For Zn2GeSnN4 (Pc), the share of Zn replaced by Mg that gives a volume per atom of 13.16 Å³, within 0.02 Å³, is sought with PET-OMat-S calculations in UPET. Only the settings 0, 25, 50, 75 and 100 % are available for runs.

A first calculation at 75 % yields 13.10 Å³.

That is too low, and one run does not show which way to go. A second run at 100 % gives 13.20 Å³.

Neither 75 % nor 100 % gives a result within tolerance of the target, 13.16 Å³, although the target lies between their results. The nearer one is 100 % (13.20 Å³). By a straight line between the two, the target would be reached at about 90 %.